### Dependence of the density of LaAl3Au (I4mm) on pressure

At which pressure does LaAl3Au (I4mm) attain a density of 6.97 g/cm³, to within 0.02 g/cm³? This was determined from PBEsol calculations performed with VASP 6.6.1. Calculations are available only at the following settings: 0, 1.5, 3 and 6 GPa.

We began at 0 GPa, which yields 6.77 g/cm³.

It is known that pressure raises the density. As the value so far was too low, the search moved to 3 GPa, where the result was 6.98 g/cm³.

This lies within the tolerance of the target value, and the search therefore stops here.

Interpolated between the runs, exactly 6.97 g/cm³ would be attained at roughly 2.86 GPa.